Finding the pressure that gives In3Ag3Bi2 (Pm) a chosen volume per atom

At which pressure does the volume per atom of In3Ag3Bi2 (Pm) come to 22.9 Å³, within 0.1 Å³? We answer this with r2SCAN calculations in VASP 6.6.1. Only the following settings can be computed: 0, 1.5, 3, 4.5 and 6 GPa.

We start at 0 GPa. The result is 24.8 Å³. The value so far is too high. We know that pressure lowers the volume per atom. The next setting is therefore 1.5 GPa. It gives 24.0 Å³. A linear estimate puts the target at about 3.6 GPa. The closest setting we can use is 3 GPa. This yields 23.4 Å³. The linear estimate from the last two runs is about 4.2 GPa. We run the nearest setting, 4.5 GPa. The result is 22.9 Å³. The result is close enough to 22.9 Å³. No further run is needed.